In this example we search for a value of the biaxial strain in the (001) plane. At that value, the density of NbVN2 (Pmm2) should be 7.39 g/cm³, give or take 0.01 g/cm³. We use PBEsol in VASP for every run. Only the following settings can be chosen for a run: 0, +0.75, +1.5 and +2.25 %.

Let us start with 0 %. The result is 7.47 g/cm³. The current value is too high. Here the physics helps, since stretching a crystal usually lowers its density. The next setting is therefore +1.5 %. It gives 7.31 g/cm³. A linear estimate from the last two runs points to about +0.75 %. We cannot use that exact value. The closest setting is +0.75 %, and it gives 7.39 g/cm³. This value lies within the tolerance. The search ends after three runs.